To find the biaxial strain in the (0001) plane that gives HfMo3N4 (P-3m1) a mean nearest-neighbour distance of 2.168 Å within 0.002 Å, I ran r2SCAN calculations in VASP. The available settings for runs are -4.5, -3, -1.5 and 0 %, and no others.

I started at −1.5 %, which gives 2.181 Å.

The value so far is too high. Since stretching a crystal usually moves its atoms apart, the next run was −3 %, which gave 2.167 Å. That is within the tolerance of the target, so the search ends here.